Which of 12 sheets that contain antimony has an ionisation energy of 5.51 eV, within 0.02 eV? To answer this, candidates are calculated one after another with rev-vdW-DF2 in VASP 6.6.1.

Values of mean nearest-neighbour distance from earlier calculations are collected for all candidates in the following table.

| candidate | form | mean nearest-neighbour distance (Å) |
|---|---|---|
| In2SbCl | single layer | 2.90 |
| Bi2Sb2Te5Se | 3 layers | 3.04 |
| BiSb5Te9 | 2 layers | 3.05 |
| SnBiSbTe4 | 2 layers | 3.10 |
| PbSb2Te4 | 2 layers | 3.10 |
| BiSbS2I2 | 2 layers | 2.78 |
| CoSbS3 | single layer | 2.32 |
| GeSb2Te3Se | single layer | 2.93 |
| Sb2Te2Se | 2 layers | 2.95 |
| Ge2Sb2Se5 | 2 layers | 2.81 |
| Sn2SbS2I3 | 2 layers | 2.77 |
| Sb2S2O | single layer | 2.30 |

The choice was guided by earlier results for sheets that contain antimony, among which those with a larger mean nearest-neighbour distance mostly have a lower ionisation energy.

The first candidate is CoSbS3, and its ionisation energy comes out as 5.39 eV. Because this is too low, we move to a smaller mean nearest-neighbour distance and calculate Sb2S2O, whose mean nearest-neighbour distance is 2.30 Å. This gives 5.50 eV. This crystal meets the target within the tolerance, which ended the search after two runs.